Adjusting share of Sr replaced by Ba to reach a target volume per atom in SrHg (CsCl type)

This entry records a search for the share of Sr replaced by Ba at which SrHg (CsCl type) has a volume per atom of 31.399 Å³, to within 0.200 Å³. All runs use PET-OMAD-S in UPET. It should be recorded that runs were possible at 0, 33.3, 66.7 and 100 % and at no other settings.

The initial run at 0 % returned 29.984 Å³. Because the first run was made at the extreme setting and its result was too low, the search can proceed in one direction only. The run at 33.3 % followed and gave 31.503 Å³. The target is thus met within the tolerance, and the search concludes. For a result of exactly 31.399 Å³, interpolation between the runs indicates about 31.0 %.